### Finding the strain along [11-20] under uniaxial stress that gives HfSnSe2S2 (P3m1) the wanted band gap

I want to find the strain along [11-20] under uniaxial stress at which HfSnSe2S2 (P3m1) has a band gap of 1.305 eV, to within 0.010 eV. The runs use mBJ in VASP. All structures had first been relaxed using r2SCAN+D3(BJ). For reference, the settings that can be run are -2.25, -1.5, -0.75 and 0 %. Values in between cannot be computed directly.

Starting at 0 %, the calculation gives 1.435 eV. The starting point was the extreme setting, and the value it produced was too high. Because no setting lies further out, the remaining candidates are all on one side. Running −1.5 % gives 1.302 eV. The target of 1.305 eV is now met within the tolerance, so the search ends after two runs. To reach exactly 1.305 eV, the interpolation between runs suggests about −1.466 %.